At which share of B replaced by Al does the band gap of BN (single layer) come to 3.00 eV, within 0.02 eV? We answer this with calculations using LDA in GPAW. We restrict the calculations to the settings 0, 25, 50, 75 and 100 %, since the setup admits no others.

We begin with a run at 25 %. It gives 4.17 eV.

This is too high, and one run does not show which way to go, so we make a second run at 50 %. It gives 3.32 eV.

The value moves toward the target but falls short, so we go further, to 75 %, and obtain 3.04 eV.

We keep the direction and extend it to 100 %. The result is 3.00 eV.

The result meets the target of 3.00 eV within the tolerance, so the search stops here.